Unnamed-code calculations with r2SCAN guide the search. The target is a volume per atom of 11.919 Å³ for Ni3Pt (Cu3Au type), within 0.010 Å³. We vary the biaxial strain in the (001) plane. We restrict the search to the settings we can compute, which are 0, +0.5, +1 and +1.5 %.

The search starts at 0 %, with a result of 11.886 Å³. Our current result is too low. Because stretching a crystal usually gives it more volume, we choose +1 % next. That run gives 11.993 Å³. Fit a straight line to the last two points. It predicts the target at about +0.31 %. At +0.5 %, the nearest setting, we obtain 11.940 Å³. Two neighbouring settings, 0 % and +0.5 %, enclose the target of 11.919 Å³. Still, both results miss the tolerance, and no setting lies between them. We take +0.5 % as the closest, at 11.940 Å³. The straight-line estimate for the target is about +0.31 %.